# Search over biaxial strain in the (001) plane for a chosen band gap in CaMgSi2O6 (C2/c)

Runs with HSE06@PBE in GPAW are used to locate the biaxial strain in the (001) plane at which the band gap of CaMgSi2O6 (C2/c) equals 7.02 eV, within 0.02 eV. Geometries come from an earlier relaxation with LDA. Only the following settings are open for runs: -2, -1, 0, +1 and +2 %.

First run at 0 %: 7.25 eV.

Above target. To find the direction, a second run at -1 %: 7.35 eV.

The last two runs, joined by a straight line, put the target near +2.3 %. At +2 %, the nearest setting, the result is 7.02 eV.

The target was 7.02 eV, and this result is within tolerance. Done.